Which of 14 crystals of space group Cm has a volume per atom of 12.80 Å³, within 0.70 Å³? We calculate the volume per atom for one candidate at a time, with SevenNet-l3i5 in SevenNet. The mean atomic mass is available for all candidates:

```
candidate      mean atomic mass (u)
Ga3InP4                       55.99
Ta2Nb4Se15                    91.34
Si5Ge6Pb                      65.28
Al3SbAs2                      58.76
AlGa2In2As3P2                 68.28
Al3GaInAs5                    64.01
TaNb3P4                       72.95
Al3Ga2InAs6                   65.40
ScAlGa2In2N6                  43.76
AlGa3In2Sb6                   99.70
Si6GeC                        31.64
MgPb4Te2Se3                  134.52
MgZnSi2O6                     24.18
ScAlGaN3                      30.61
```

Earlier results for crystals of space group Cm show that those with a higher mean atomic mass mostly have a larger volume per atom. This guides the choice.

1. We start with TaNb3P4. Its volume per atom comes out as 16.09 Å³.
2. This is too high, so next is a crystal with a lower mean atomic mass: Al3SbAs2, with 58.76 u. It gives 26.06 Å³.
3. The result for Al3SbAs2 moved away from the target, against the rule of thumb, so mean atomic mass is not all that counts. The search continues. Since the value is too high, we pick MgZnSi2O6, whose mean atomic mass is lower at 24.18 u. The result is 9.82 Å³.
4. Linear estimate from the last two results: mean atomic mass about 30.53 u. Nearest remaining: ScAlGaN3, with 30.61 u, giving 12.31 Å³.

This crystal is therefore the one looked for. Search complete after four runs.